Goal: among 10 crystals of space group R-3 that contain oxygen, one with a band gap of 3.970 eV, within 0.200 eV. The band gap is calculated per candidate with HSE06@PBE in GPAW 26.7.0. These calculations start from structures relaxed with PBE.

Each candidate's mean atomic mass is already available. The table lists it.

| candidate | mean atomic mass (u) |
|---|---|
| TaPb2BiO6 | 90.0 |
| ZnSnO3 | 46.4 |
| ZnGeO3 | 37.2 |
| In6WO12 | 56.0 |
| Al2O3 | 20.4 |
| CaZrO3 | 35.9 |
| KBiO3 | 59.2 |
| Ba2ZnB6O12 | 28.4 |
| KSbN2O8 | 26.4 |
| ZnSiO3 | 28.3 |

The search is guided by earlier results for crystals of space group R-3 that contain oxygen: where the mean atomic mass is higher, the band gap is mostly smaller.

We start with In6WO12 and obtain a band gap of 3.269 eV.

This is too low, so the next candidate has a lower mean atomic mass: ZnSnO3, with 46.4 u. It gives 3.001 eV.

Against expectation, ZnSnO3 moved the result away from the target. The mean atomic mass alone does not decide, and the search continues. We need a higher value and therefore a lower mean atomic mass. The next candidate, CaZrO3 (35.9 u), yields 6.765 eV.

The last two results, joined by a straight line, point to a mean atomic mass near 43.7 u. Running ZnGeO3, whose mean atomic mass of 37.2 u is the nearest among those left, gives 3.861 eV.

This is the crystal the search was looking for.